SevenNet-l3i5 calculations in SevenNet are used to find at which biaxial strain in the (001) plane the density of KLiTe (P4/nmm) equals 3.13 g/cm³, within 0.01 g/cm³. Calculations can be carried out only at the following settings: -2, -1, 0, +1 and +2 %.

The search starts at 0 %, which gives 3.16 g/cm³. It is known that stretching a crystal usually lowers its density. With the current value too high, the search moves to +2 %, and the run returns 3.10 g/cm³. A straight line through the last two runs reaches the target at about +1.0 %. The nearest available setting is +1 %, which gives 3.13 g/cm³. Here the result falls within the tolerance, which concludes the search.

All runs described above are listed below in the order in which they were made.

```
strain (%)  density (g/cm³)
0                      3.16
2                      3.10
1                      3.13
```